Which of 8 crystals of space group P4/nmm that contain selenium reaches a shear modulus of 83 GPa, within 3 GPa? We answer this with PBEsol in Quantum ESPRESSO 7.5, calculating one candidate at a time. The table below shows the formation energy of each candidate, as found in earlier calculations.

| candidate | formation energy (eV/atom) |
|---|---|
| NaLiSe | −1.168 |
| TiSiSe | −0.965 |
| HfSnSe | −0.763 |
| KLiSe | −1.221 |
| ZrSiSe | −1.185 |
| RbLiSe | −1.200 |
| HfSiSe | −1.093 |
| CsLiSe | −1.214 |

For crystals of space group P4/nmm that contain selenium, earlier results link a higher formation energy to a higher shear modulus in most cases, and the choice of the next candidate follows this trend. RbLiSe comes first and gives a shear modulus of 14 GPa. Too low, so we choose TiSiSe, whose formation energy is higher at −0.965 eV/atom. Its result is 93 GPa. The result exceeds the target. We pick HfSiSe, with a lower formation energy of −1.093 eV/atom, and obtain 84 GPa. With 84 GPa, HfSiSe meets the target of 83 GPa. The search takes three runs.